We look for the biaxial strain in the (0001) plane that brings the band gap of LiNbS3 (R3c) to 1.006 eV (tolerance 0.010 eV), calculating with r2SCAN+D3(BJ)-ATM in the unnamed plane-wave code. Calculations can be done at -4.5, -3, -1.5 and 0 % and at no other setting.

At 0 %, the result is 1.034 eV. We started at the end of the range, and the result came out too high. That leaves settings on one side only. Next is −3 %, which gives 0.928 eV.

Now the target is bracketed by −3 % and 0 %. A run at −1.5 % gives 0.986 eV. No setting meets the target. −1.5 % and 0 % are neighbours, and 1.006 eV lies between their results, but neither is within the tolerance. The closest is −1.5 %, at 0.986 eV. A straight line between the two reaches 1.006 eV at about −0.9 %.